**Search over strain along [010] under uniaxial stress for a target volume per atom in TiWO5 (Pmm2)**

To find the strain along [010] under uniaxial stress at which the volume per atom of TiWO5 (Pmm2) comes to 13.27 Å³ within 0.01 Å³, we ran r2SCAN calculations in VASP. Only the settings -1.6, -0.8, 0, +0.8 and +1.6 % were available for the runs.

The search began at 0 %. The result was 13.16 Å³. Because stretching a crystal usually gives it more volume and the last result was too low, the next setting followed directly: +1.6 %. Its run gave 13.27 Å³. That result met the target of 13.27 Å³, and no further runs were made.